The question is at which strain along [100] under uniaxial stress the mean nearest-neighbour distance of Ta3S4 (C2/m) reaches 2.484 Å, within 0.001 Å. Calculations with PET-OMat-S in UPET answer it. Runs are available only at -2, -1, 0, +1 and +2 %.

The search starts at 0 %. The result is 2.481 Å.

The last result was too low. The next setting was chosen on the side indicated by a known effect. That effect is that stretching a crystal usually moves its atoms apart. With +1 %, the value is 2.484 Å. The search finished after two runs. The last result is within the tolerance.